We sought the pressure at which the volume per atom of Si7Ge (Amm2) reaches 20.1 Å³, within 0.1 Å³, using PBEsol calculations in GPAW. Only the settings 0, 1.5, 3, 4.5 and 6 GPa are accessible in the present set of runs.

Starting from 0 GPa, we obtain 20.4 Å³.

At this stage the result was too high. It is known that pressure lowers the volume per atom, so 3 GPa was chosen next, giving 19.8 Å³.

A straight line through the last two runs reaches the target at about 1.5 GPa. The nearest available setting, 1.5 GPa, gives 20.1 Å³.

Since this result is within the tolerance, no further runs were needed. In total, the search took three runs.